# Searching among crystals of space group Cm that contain phosphorus for a target maximum zone-centre phonon frequency without LO shift

Here the question was which of 12 crystals of space group Cm that contain phosphorus reaches a maximum zone-centre phonon frequency without LO shift of 324 cm⁻¹, to within 10 cm⁻¹. The candidates were done one after another with PET-OMat-S in UPET. The table below lists the volume per atom for each candidate, as known from earlier calculations.

\begin{tabular}{lr}
\hline
candidate & volume per atom (Å³) \\
\hline
Ga5InAs2P4 & 22.668 \\
Al2Ga4As5P & 23.217 \\
In5Sb2AsP2 & 30.857 \\
Al5GaSbP5 & 22.199 \\
Al2GaAs2P & 22.648 \\
Al3SbAsP & 24.695 \\
Al4In2P5N & 20.633 \\
Al3In3P2N4 & 15.936 \\
Ga4SbP3 & 22.944 \\
Al3Ga3P2N4 & 13.847 \\
In6PN5 & 17.563 \\
Ga3In3As4P2 & 25.670 \\
\hline
\end{tabular}

A helpful pattern from earlier work on crystals of space group Cm that contain phosphorus is that those with a larger volume per atom mostly have a lower maximum zone-centre phonon frequency without LO shift. We can use that to decide which candidate to try.

For the first run I took Al4In2P5N, and the result is 510 cm⁻¹.

The value is too high. Going to a larger volume per atom leads to Ga3In3As4P2 at 25.670 Å³, which gives 325 cm⁻¹.

This is close enough to the target of 324 cm⁻¹, so the search ends here, after two runs.